Among 12 crystals of space group P3m1 that contain tin, a crystal with an estimated Vickers hardness of 2.9 GPa (tolerance 0.6 GPa) is sought. Each candidate is calculated separately with GFN1-xTB in tblite. Earlier calculations give the following values of bulk modulus for the candidates.

| candidate | bulk modulus (GPa) |
|---|---|
| Si5Sn3 | 66.0 |
| Si3Ge2SnC2 | 98.8 |
| Si4GeSn | 72.2 |
| SiSn2 | 60.0 |
| Si5SnC6 | 200.5 |
| Si5Ge6Sn | 72.2 |
| Si3Ge3SnC | 84.6 |
| Si2Ge3Sn | 68.8 |
| Si4SnC5 | 199.4 |
| Ge5Sn2C | 73.5 |
| Si3Ge3Sn2 | 65.6 |
| Si7GeSnC7 | 172.5 |

The choice is guided by earlier results for crystals of space group P3m1 that contain tin: in these, the estimated Vickers hardness is mostly higher where the bulk modulus is higher.

Starting with Si7GeSnC7, the calculation yields an estimated Vickers hardness of 14.1 GPa. Above target. Selecting a lower bulk modulus: Si4GeSn, bulk modulus 72.2 GPa, result 4.8 GPa. Since the value exceeds the target, the search moves to a lower bulk modulus. SiSn2, at 60.0 GPa, gives 2.8 GPa. The value lies within the tolerance around the target of 2.9 GPa, so this crystal is the one sought.